## Tuning the mean nearest-neighbour distance of LiZnAuSn (F-43m) by pressure

This page records a search for the pressure that brings the mean nearest-neighbour distance of LiZnAuSn (F-43m) to 2.7803 Å (tolerance 0.0030 Å), using r2SCAN as implemented in the unnamed code. The available settings are limited to 0, 1.5, 3, 4.5 and 6 GPa.

A first calculation at 1.5 GPa gives a value of 2.8125 Å. The result up to this point is too high. Given that pressure usually brings the atoms closer together, the setting 3 GPa is taken next, and it gives 2.7968 Å. According to a straight line through the last two values, the target should be met at roughly 4.6 GPa. The run at 4.5 GPa, the nearest setting available, gives 2.7823 Å. With 2.7823 Å at 4.5 GPa, the target of 2.7803 Å is met after three runs.